The aim was to find, among 10 crystals that contain aluminium, a crystal whose formation energy is -1.82 eV/atom to within 0.07 eV/atom. Each candidate was calculated separately using PBEsol in VASP 6.6.1.

Listed here is the volume per atom of each candidate, as obtained in earlier calculations.

| candidate | structure | volume per atom (Å³) |
|---|---|---|
| AlGaCu2Se2S2 | C2 | 19.7 |
| HfAlPd2 | I4/mmm | 16.0 |
| MnAl2FeSn2 | P-4m2 | 16.6 |
| Al5InN6 | P31m | 11.2 |
| MgZrAl2O6 | Imm2 | 9.5 |
| Al3SbAs3P | Pm | 23.3 |
| Al2CoIr | Heusler | 12.4 |
| Al4Ni3Pd | P4/mmm | 12.3 |
| Al2BSbAs2 | P3m1 | 21.8 |
| ScAlGa2N4 | Pm | 11.8 |

As a guide, earlier results for crystals that contain aluminium suggest that a larger volume per atom usually goes with a higher formation energy, and candidates are chosen on that basis. Starting with MnAl2FeSn2, the result is -0.11 eV/atom. That is too high, so the next candidate should have a smaller volume per atom: Al5InN6, at 11.2 Å³. It gave -1.25 eV/atom. The value is too high. Moving to a smaller volume per atom, the next candidate was MgZrAl2O6, with 9.5 Å³, and it gave -3.10 eV/atom. After three runs, the search has not found a suitable crystal. The results and the guiding rule place the wanted volume per atom between 9.5 Å³ and 11.2 Å³, yet no candidate left to try lies in that interval. The nearest value came from Al5InN6, with -1.25 eV/atom.